Using PBE in VASP, we will search for the pressure at which the lattice parameter a of MgGaAgPt (F-43m) comes to 6.394 Å, allowing a deviation of 0.007 Å. Keep in mind that runs can only be done at the following settings: 0, 2, 4 and 8 GPa.

At 0 GPa, the first run comes out at 6.428 Å.

So far the value is too high. Since pressure usually shortens the lattice parameters, the next setting should lie on the side this points to, so we try 4 GPa. It gives 6.356 Å.

From the last two runs, a linear estimate puts the target at roughly 1.9 GPa. We take 2 GPa, the nearest available setting, and obtain 6.391 Å.

This result is close enough to the target of 6.394 Å, and the search stops here after three runs.

Here is a summary of all the runs, arranged in the order in which they were performed.

```
pressure (GPa),a (Å)
0,6.428
4,6.356
2,6.391
```